Searching crystals that contain antimony for a target maximum zone-centre phonon frequency without LO shift

To find a crystal among 8 crystals that contain antimony with a maximum zone-centre phonon frequency without LO shift of 471.4 cm⁻¹ to within 5.0 cm⁻¹, sequential PET-OMat-S calculations were carried out in UPET. For all candidates, the mean atomic mass was available beforehand and is listed below.

```
candidate           mean atomic mass (u)
Ca6SbPN2 (P4/mmm)                     42
BiSb3Te5Se (Cm)                      129
GdCuSb (P6_3/mmc)                    114
AlGa5Sb6 (Pm)                         92
CuPd2Sb (P3m1)                       100
K4ZnSb2 (C222_1)                      66
AlHgSbSe (R3m)                       107
Ni3Sb (Cu3Au type)                    74
```

Candidates were chosen according to earlier findings for crystals that contain antimony, in which a higher mean atomic mass mostly accompanied a lower maximum zone-centre phonon frequency without LO shift.

The search started with K4ZnSb2 and obtained 281.5 cm⁻¹.

As the result was too low, Ca6SbPN2 followed, with a lower mean atomic mass of 42 u. It gave 471.6 cm⁻¹.

With 471.6 cm⁻¹, Ca6SbPN2 satisfied the target, and the search ended after two runs.